# Locating a crystal with a specified effective electron mass among crystals of four elements

Of 10 crystals of four elements, the aim was to identify one with an effective electron mass of 0.45 mₑ, to within 0.02 mₑ. The effective electron mass was obtained with r2SCAN in the unnamed code, candidate by candidate.

The band gap of each candidate was already known from earlier calculations and is listed below.

| candidate | band gap (eV) |
|---|---|
| La4MgS6O (P6_3mc) | 3.17 |
| MgHgH3F (Amm2) | 0.60 |
| Zn2AlCuS4 (I-42m) | 2.20 |
| Cs3KTl4O4 (P1) | 1.73 |
| AlGaIn2S6 (P-6m2) | 0.76 |
| CsK3Tl4O4 (P1) | 1.60 |
| ZnCd5Te4Se2 (P3m1) | 0.75 |
| LiTa2CuO6 (R32) | 1.07 |
| Ti2GeSnO8 (Pmmm) | 1.89 |
| MgZn2CdO4 (Amm2) | 1.17 |

In selecting candidates, I relied on the trend found earlier for crystals of four elements: those with a larger band gap mostly showed a larger effective electron mass.

First, Ti2GeSnO8 was calculated, with a result of 0.65 mₑ. As the result lay above the target, Cs3KTl4O4 was taken next for its smaller band gap of 1.73 eV, and it gave 0.45 mₑ. This crystal therefore matched the target of 0.45 mₑ, and the search was complete after two runs.